Search over biaxial strain in the (0001) plane for a set in-plane stress in In6Sb2As3P (P3m1)

The question is at what biaxial strain in the (0001) plane the in-plane stress of In6Sb2As3P (P3m1) reaches 1.17 GPa, to within 0.20 GPa. It is answered by calculations with SevenNet-0 in SevenNet. Worth bearing in mind that runs are limited to -2.4, -1.2, +1.2 and +2.4 %.

The first run, at +1.2 %, gives 0.85 GPa.

Current result too low. Physically, more stretching needs more tensile stress. That points towards +2.4 %, which returns 1.69 GPa. No setting hits the target. +1.2 % and +2.4 % are neighbours and 1.17 GPa lies between their results, but neither is within the tolerance. Closest is +1.2 % at 0.85 GPa. A straight line between the two reaches 1.17 GPa at about +1.7 %.